Adjustment of share of Cd replaced by Hg to reach a set density for CdTe (zinc blende)

For CdTe (zinc blende), the share of Cd replaced by Hg giving a density of 6.461 g/cm³, to within 0.100 g/cm³, was sought through a series of calculations with Stillinger-Weber in LAMMPS. The available settings were limited to 0, 25, 50, 75 and 100 %, and no runs were made at other values.

The run at 100 % came first and gave 8.086 g/cm³. The value from the first run was too high, and that run had already used a setting at the limit of the range. This left settings on one side only. The run with 50 % gave 6.971 g/cm³. From the last two runs, a linear estimate placed the target at roughly 27 %. The nearest setting available was 25 %, which gave 6.416 g/cm³. This met the tolerance, and the search stopped after three runs.

All runs were recorded in the table below, in the order in which they were carried out.

```
share replaced (%)  density (g/cm³)
100                           8.086
50                            6.971
25                            6.416
```